Which of 12 crystals of three elements has an effective electron mass of 1.00 mₑ, within 0.03 mₑ? We calculate the effective electron mass for one candidate at a time with r2SCAN+D3(BJ) in VASP 6.6.1. The table below shows the band gap of each candidate, as found in earlier calculations.

| candidate | band gap (eV) |
|---|---|
| AsSI (Pnma) | 1.56 |
| MgZnSe2 (P3m1) | 2.31 |
| KNO3 (R3m) | 3.52 |
| Hg4SeS3 (Pm) | 1.49 |
| B2PN (Cmm2) | 1.01 |
| Sn3Se2S4 (P-1) | 1.39 |
| Ga3InSe4 (P2_1/m) | 1.20 |
| Ga2SeS (P3m1) | 1.67 |
| Sb2TeSe2 (R-3m) | 0.50 |
| ZrMo2O8 (C2/m) | 3.32 |
| Ca2AuP (Heusler) | 0.55 |
| PtSnS4 (P2/m) | 1.21 |

A guide for crystals of three elements: when the band gap is larger, the effective electron mass is mostly larger. Earlier results show this.

Starting with Ga3InSe4, we obtain 0.14 mₑ. The value is too low. Next comes MgZnSe2, whose band gap is larger, at 2.31 eV. It gives 0.16 mₑ. This lies below the target. We move to a larger band gap and pick ZrMo2O8 (3.32 eV). It gives 1.01 mₑ. This crystal fits. No further candidate is needed.